# Search over biaxial strain in the (11-20) plane for a target density of Ag2Au3Pd4Sn3 (P-3m1)

This search looks for the biaxial strain in the (11-20) plane that gives Ag2Au3Pd4Sn3 (P-3m1) a density of 12.565 g/cm³, within 0.020 g/cm³. All runs use r2SCAN in VASP. Calculations can be done for -2.4, -1.2, 0, +1.2 and +2.4 % and for no other settings.

First setting 0 %. The value comes out as 12.444 g/cm³.

The result is too low. From physics, stretching a crystal usually lowers its density. That points to -2.4 % as the next setting. -2.4 % gives 12.683 g/cm³.

A straight line through the last two runs reaches the target at about -1.2 %. The nearest available setting is -1.2 %. It gives 12.563 g/cm³.

This is within the tolerance. The search ends here.